## Selection from crystals that contain aluminium on the basis of formation energy

Which of 11 crystals that contain aluminium has a formation energy of -1.0366 eV/atom, within 0.0300 eV/atom? Candidates are calculated one by one, using PET-OMat-S in UPET 0.3.1.

The mean nearest-neighbour distance of each candidate is known from earlier calculations and is listed below.

\begin{tabular}{lr}
\hline
candidate & mean nearest-neighbour distance (Å) \\
\hline
Al5AsP4 (I-4) & 2.39 \\
Al4CdPt (R-3m) & 2.56 \\
KBaAl2Au2 (Cm) & 2.84 \\
Al3InAs2P2 (Pm) & 2.43 \\
Y2AlInN4 (P3m1) & 2.11 \\
Nb2AlN3 (C2/m) & 2.09 \\
AlCu3 (P4/mmm) & 2.60 \\
HfTaAl4Co6 (Pmm2) & 2.54 \\
AlNi2Ru (Heusler) & 2.52 \\
YAlB2N4 (P3m1) & 1.72 \\
Al5Co2 (C2/m) & 2.50 \\
\hline
\end{tabular}

The selection draws on earlier results for crystals that contain aluminium, in which a larger mean nearest-neighbour distance has mostly been accompanied by a higher formation energy.

1. First candidate: KBaAl2Au2, giving a formation energy of -0.3382 eV/atom.
2. The value exceeds the target. We therefore moved to Nb2AlN3, whose mean nearest-neighbour distance is smaller at 2.09 Å, and obtained -1.0158 eV/atom.

This is the crystal sought, and the search ends after two runs.